## Screening crystals with the spinel structure for a given band gap

Here is how I searched 8 crystals with the spinel structure for a band gap of 1.07 eV, to within 0.06 eV. Each candidate was calculated separately with optB88-vdW in CP2K. For each candidate, the mean nearest-neighbour distance is known from calculations done before:

| candidate | mean nearest-neighbour distance (Å) |
|---|---|
| Y2CdS4 | 2.636 |
| Ga2CdS4 | 2.506 |
| In2CdS4 | 2.604 |
| Sc2CdS4 | 2.563 |
| Lu2CdS4 | 2.615 |
| La2CdS4 | 2.721 |
| Al2CdS4 | 2.458 |
| Mg2GeO4 | 1.892 |

For crystals with the spinel structure, previous results suggest that a larger mean nearest-neighbour distance tends to mean a smaller band gap, and I picked candidates accordingly.

I began with La2CdS4 and found a band gap of 0.96 eV.

Too low. Next I took Y2CdS4, whose mean nearest-neighbour distance is smaller (2.636 Å), and got 1.11 eV.

That makes this the crystal I was after, matching 1.07 eV closely enough.